Target: an in-plane stress of -20.34 GPa for MnB2 (P6/mmm), within 2.00 GPa. Variable: biaxial strain in the (0001) plane. Method: PBEsol in GPAW 26.7.0. Runs can be made only at -3, -1.5, +1.5 and +3 %. Settings in between cannot be run.

At +3 %, the first run gives 17.75 GPa.
Because more stretching needs more tensile stress and the current value is too high, the next setting to try is +1.5 %. This yields 9.23 GPa.
From the last two runs, a straight line puts the target at about -3.7 %. At -3 % the value is -19.25 GPa.
The result is close enough to the target -20.34 GPa. No further run is needed.